There are 11 crystals of three elements to choose from. We look for one with an effective electron mass of 0.301 mₑ, within 0.020 mₑ, calculating one candidate at a time with PBE in VASP. The band gap of each candidate has been calculated before. The table that follows reports these results.

\begin{tabular}{lrr}
\hline
candidate & structure & band gap (eV) \\
\hline
Sc2GaH9 & P-3m1 & 1.95 \\
Mg4ZnS5 & C2/m & 1.87 \\
LaInO3 & Pnma & 2.72 \\
Na2SeO & P31m & 0.58 \\
Mg3N2O8 & P2\_1/c & 5.10 \\
Li2GeO3 & Cmc2\_1 & 3.60 \\
KNaCl2 & P-3m1 & 4.91 \\
SrZrO3 & cubic perovskite & 3.31 \\
Al5Sb3As2 & I-4m2 & 1.06 \\
AlIn4P5 & R3m & 0.77 \\
Mg3CdO4 & P-4m2 & 1.72 \\
\hline
\end{tabular}

Among crystals of three elements, a larger band gap has mostly gone with a larger effective electron mass in earlier results. The search uses this to choose among the candidates.

Starting with Li2GeO3, we obtain 0.533 mₑ.

The value lies above the target. A smaller band gap is called for, and LaInO3, at 2.72 eV, gives 0.475 mₑ.

Since the value is too high, the next candidate should have a smaller band gap. For Mg3CdO4 (1.72 eV), the result is 0.312 mₑ.

This lies within the tolerance. This crystal is the one that was sought.